For FeSi (P2_13) I looked for the share of Si replaced by P that gives a lattice parameter a of 4.400 Å, accepting a deviation of up to 0.001 Å. The calculations were done with PBEsol in VASP. I can run the calculation at 0, 6.25, 12.5 and 25 % and at no other setting.

At 0 % the result is 4.406 Å. The first run was at the end of the setting range, and its value was too high. With only one direction left, I moved to 6.25 %, which gave 4.403 Å.

A straight line through the last two runs reaches the target at about 12.5 %. The nearest available setting is 12.5 %, which gives 4.400 Å. This value is acceptable, and I stopped the search.

The complete run log, in order of execution, is as follows.

| share replaced (%) | a (Å) |
|---|---|
| 0 | 4.406 |
| 6.25 | 4.403 |
| 12.5 | 4.400 |